At which strain along [001] under uniaxial stress does the volume per atom of InAuSn (Amm2) come to 24.05 Å³? We accept results within 0.01 Å³. The calculations use PET-OMAD-S in UPET 0.3.1. The runs are limited to -2, -1, 0, +1 and +2 %.

We begin with a run at 0 %. It gives 24.00 Å³.

The value so far is too low. We know that stretching a crystal usually gives it more volume. So the next run used +1 %. It gave 24.04 Å³. This result is within the tolerance. The search took two runs in total.